Calculations with MACE-MPA-0 in MACE 0.3.16 search 12 crystals that contain oxygen for a volume per atom of 13.7 Å³, within 0.2 Å³. One candidate is calculated at a time.

The table below gives the known mean atomic mass of every candidate.

```
candidate   structure  mean atomic mass (u)
Ba3Zr2SnO9     P4/mmm                  57.1
SiO2         P4_2/mnm                  20.0
Na2ZnGeO4        Pmm2                  31.0
Si3Sn9O16        C222                  50.3
Cd2SeO          P-4m2                  79.9
SrAl2Cu2O6     I4/mcm                  33.2
ScPO4            Cmmm                  23.3
MgCdSiGeO6         R3                  33.3
ScNbO4           P2_1                  33.6
MgGeO3         I4/mcm                  29.0
Y2CoO4         I4/mmm                  43.0
TiVO4              Pc                  27.1
```

Among crystals that contain oxygen, a higher mean atomic mass mostly goes with a larger volume per atom, according to earlier results. The search made use of this.

The first candidate is ScPO4. Its volume per atom is 9.7 Å³.

The value is too low. The search moves to a higher mean atomic mass. Y2CoO4, with 43.0 u, gives 12.3 Å³.

The last two results define a straight line. It reaches the target near a mean atomic mass of 53.6 u. Si3Sn9O16, with 50.3 u, is closest. It yields 14.9 Å³.

Of the values computed in three runs, the one for Si3Sn9O16 (14.9 Å³) came closest. By those results and the search rule, the wanted crystal should have a mean atomic mass between 43.0 u and 50.3 u. No untried candidate falls there, so the search ends without a result.